Calculations with PBEsol in VASP are performed on one candidate at a time to find which of 12 crystals of space group P2_13 has a density of 7.33 g/cm³, within 0.10 g/cm³.

The mean atomic mass is already known for each candidate and is listed in the following table.

| candidate | mean atomic mass (u) |
|---|---|
| AlPd | 66.70 |
| SnSO | 55.59 |
| BaPtAs | 135.78 |
| NbPdSe | 92.77 |
| Hg3PIO4 | 91.52 |
| LiMnF3 | 23.77 |
| MoSi | 62.02 |
| FePb | 131.52 |
| CrGe | 62.31 |
| CrSi | 40.04 |
| NiSi | 43.39 |
| CaPt | 117.58 |

Earlier results for crystals of space group P2_13 show that those with a higher mean atomic mass mostly have a higher density. This trend was used to guide the choice of candidates.

1. For Hg3PIO4, the first crystal calculated, the density comes out as 8.81 g/cm³.
2. To lower the result, a crystal with a lower mean atomic mass is selected: AlPd (66.70 u). Its calculation yields 7.76 g/cm³.
3. A straight-line estimate through the latest two results gives a mean atomic mass of about 56.54 u. Of the candidates not yet calculated, SnSO lies nearest, at 55.59 u, and yields 5.89 g/cm³.
4. The last two results, joined by a straight line, indicate a mean atomic mass of approximately 64.15 u. The candidate closest to this, CrGe (62.31 u), gives 7.97 g/cm³.
5. This result is too high, so a crystal with a lower mean atomic mass is taken next: MoSi, with a mean atomic mass of 62.02 u. It gives 7.27 g/cm³.

The target of 7.33 g/cm³ is reached within the tolerance, and the search was completed after five runs with this crystal.